Searching crystals that contain indium for a wanted effective electron mass

We search 12 crystals that contain indium for an effective electron mass of 0.124 mₑ, within 0.010 mₑ. Each candidate needs its own calculation. These use PBE+D3(BJ) in VASP. We start from known values. The table shows the band gap of each candidate, taken from earlier calculations.

| candidate | structure | band gap (eV) |
|---|---|---|
| Ga5In3TeSe7 | Cm | 0.5 |
| Ga4In4Se5S3 | Pm | 0.6 |
| GaInSe2 | P6_3mc | 0.4 |
| GaInP2 | P-4m2 | 1.0 |
| LiInPBr | R3m | 0.8 |
| InB6N7 | Fmm2 | 2.9 |
| InBi2SbS6 | R3m | 0.6 |
| Ga3InSe2S2 | Pm | 1.0 |
| ScInO3 | P3m1 | 1.2 |
| In6TeSe3S2 | Cm | 0.5 |
| GaInSe2 | R3m | 0.3 |
| In2NCl | R3m | 0.6 |

The choice is guided by earlier results for crystals that contain indium. In those, the band gap and the effective electron mass mostly increase together. A larger band gap therefore points to a larger effective electron mass. We start with In6TeSe3S2. The result is 0.090 mₑ. This is too low. So we pick a crystal with a larger band gap: Ga4In4Se5S3, with 0.6 eV. It gives 0.119 mₑ. The value agrees with 0.124 mₑ within the tolerance. So this crystal is the one we wanted.